Wanted is the share of Ta replaced by Nb at which the lattice parameter c of TaAsO5 (Pnma) comes to 6.952 Å, give or take 0.001 Å. The answer comes from calculations with PBE in VASP. Results can be obtained at 0, 25, 50, 75 and 100 % only.

The search starts at 25 %. The result is 6.949 Å.

The value is too low. A single run gives no direction, so the next try is at 50 %. The result is 6.947 Å.

That moved away from the target. So the search turns to the other side, at 0 %, which gives 6.952 Å.

At 0 %, the value of 6.952 Å meets the target of 6.952 Å.